Aim of this series: pick out, from 11 crystals that contain bismuth, a crystal with a formation energy of -0.8559 eV/atom within 0.0900 eV/atom, calculating one candidate at a time with PBE in the unnamed code.

Before the runs, the mean atomic mass of all candidates was available, as follows.

| candidate | structure | mean atomic mass (u) |
|---|---|---|
| BiSb5As6 | Cm | 105.61 |
| ScAlBi2O6 | P-6m2 | 58.59 |
| Al3In3Bi3As2P | Cm | 102.76 |
| LiNb2BiO6 | P4/mmm | 49.77 |
| Ba2PbBiS6 | C2/m | 88.32 |
| Hg3Bi2 | P-3m1 | 203.95 |
| Cd2Bi | P-6m2 | 144.60 |
| V2MnCoBi2 | R3m | 105.62 |
| KHf2BiO6 | Fm-3m | 70.11 |
| Zn2Ni2BiAs | P4mm | 88.67 |
| Ga2BiN3 | P3m1 | 65.07 |

Earlier results for crystals that contain bismuth showed that those with a higher mean atomic mass mostly had a higher formation energy. This guided the choice of candidates.

Run 1 was on Hg3Bi2. The formation energy came to 0.1186 eV/atom.

To bring the value down toward the target, a lower mean atomic mass was tried: V2MnCoBi2, at 105.62 u, which gave 0.2218 eV/atom.

Against the rule of thumb, the value for V2MnCoBi2 moved further from the target. So the mean atomic mass was not the only factor, and the search continued. Since the value was too high, the next candidate needed a lower mean atomic mass. ScAlBi2O6, at 58.59 u, was run and gave -2.0798 eV/atom.

A straight line through the last two results put the target at a mean atomic mass of about 83.60 u. Of those left, Ba2PbBiS6 came nearest (88.32 u) and gave -0.8503 eV/atom.

Its result lay within the tolerance, so this was the crystal looked for. The search ended after four runs.